Calculations with PBEsol in VASP 6.6.1 were used to determine the biaxial strain in its plane at which ZrTiTe2N (single layer) attains a mean nearest-neighbour distance of 2.470 Å, within 0.001 Å. Within this study, runs can be made at -0.75, 0, +0.75 and +1.5 % and at no other setting.

Starting from +0.75 %, we obtain 2.477 Å. At this stage the result was too high. It is known that stretching a crystal usually moves its atoms apart, so -0.75 % was chosen next, giving 2.463 Å.

The linear estimate from the last two runs is about 0.00 %. Choosing the nearest setting, 0 %, gives 2.470 Å. The result agrees with the target of 2.470 Å within the tolerance, so the search stopped here.